Finding the pressure that sets the density of Ba3ZrTi2O9 (Pmm2)

Goal: the pressure where Ba3ZrTi2O9 (Pmm2)'s density comes to 6.470 g/cm³, within 0.030 g/cm³. Calculations are done with PBE in GPAW. The available settings are 0, 4, 8 and 16 GPa, and no others.

We begin at 0 GPa and get 5.871 g/cm³. The result is too low. Recall that pressure raises the density. We therefore try 4 GPa and get 6.048 g/cm³. From the last two runs, a straight line puts the target at about 13.5 GPa. The nearest setting is 16 GPa. There we get 6.477 g/cm³. That is close enough. The search took three runs.